### Search among crystals of three elements for a target mean nearest-neighbour distance

A crystal with a mean nearest-neighbour distance of 1.92 Å, within 0.02 Å, is sought among 10 crystals of three elements. One candidate at a time is calculated with MACE-MPA-0+D3(BJ) in MACE 0.3.16.

The candidates and their known mean atomic masses are listed below.

| candidate | structure | mean atomic mass (u) |
|---|---|---|
| W2Se3S | P2_1/m | 106 |
| AlInSe2 | Cm | 75 |
| Al2PN | R3m | 25 |
| Sr2TeSe | R-3m | 95 |
| NbTlC2 | P6_3mc | 80 |
| SrZrO3 | R3c | 45 |
| SrZr3O6 | R32 | 46 |
| MgAl2O4 | spinel | 20 |
| Mo4Se7S | Cm | 81 |
| HfSn3S8 | C2/m | 66 |

Earlier results are available for crystals of three elements. They show that the mean nearest-neighbour distance mostly rises with the mean atomic mass, so a higher mean atomic mass points to a larger mean nearest-neighbour distance. This guides the selection.

Starting with HfSn3S8, the result is 2.56 Å. This result is too high, so the next candidate should have a lower mean atomic mass. It is MgAl2O4, with a mean atomic mass of 20 u, and gives 1.93 Å. This value is within the tolerance. The search ends with this crystal, after two runs.